## Biaxial strain in the (001) plane as a control parameter for the in-plane stress of TiClO (Pmmn)

The question is at which biaxial strain in the (001) plane the in-plane stress of TiClO (Pmmn) reaches 5.213 GPa, within 0.500 GPa. We answer it with rVV10 calculations in VASP 6.6.1. In this protocol, the allowed settings are fixed to -3, -1.5, +1.5 and +3 %. Intermediate settings cannot be run.

At -1.5 %, the first calculation gives -2.639 GPa. Known from physics: more stretching needs more tensile stress. With the current value too low, the search moves to +1.5 % and obtains 2.267 GPa. A straight line through the two latest points gives about +3.3 %. We run the nearest available setting, +3 %, and get 5.061 GPa. The result is within the tolerance, which completes the search. In total we made three runs.